### Matching a target density among crystals that contain selenium

Calculations with LDA in VASP 6.6.1 were made for one candidate after another, to find among 15 crystals that contain selenium one with a density of 7.1 g/cm³ within 0.2 g/cm³.

The mean atomic mass was already known for every candidate, as listed below.

| candidate | structure | mean atomic mass (u) |
|---|---|---|
| Zr2Se3S | Pm | 75.2 |
| Hg3Se2S | P3m1 | 132.0 |
| Sr2SeS | R-3m | 71.6 |
| Mo3Se4 | R-3 | 86.2 |
| SiSe2 | Ibam | 62.0 |
| SnSe | CsCl type | 98.8 |
| PbSe | NiAs type | 143.1 |
| Bi4Se3 | R-3m | 153.3 |
| CaSe | zinc blende | 59.5 |
| Sn4SeS3 | Pm | 81.2 |
| LiLaSe3 | cubic perovskite | 76.6 |
| GaCuSe2 | P-4m2 | 72.8 |
| PtSe2 | CdI2 type | 117.7 |
| Ta2Se | P4/nmm | 147.0 |
| CdSe | wurtzite | 95.7 |

In earlier results for crystals that contain selenium, those with a higher mean atomic mass had mostly shown a higher density. The candidates were selected on this basis.

The first candidate was CaSe, with a density of 3.0 g/cm³. Since the value was below the target, the search moved to a higher mean atomic mass with PtSe2, at 117.7 u, which gave 10.1 g/cm³. The linear estimate from the last two results pointed to a mean atomic mass of about 93.1 u, and CdSe, whose mean atomic mass was 95.7 u, came closest of the remaining crystals. It gave 5.8 g/cm³. A linear estimate through the last two results suggested a mean atomic mass near 102.4 u. The nearest remaining candidate, SnSe at 98.8 u, yielded 7.2 g/cm³. This was the crystal that had been looked for, and the search ended.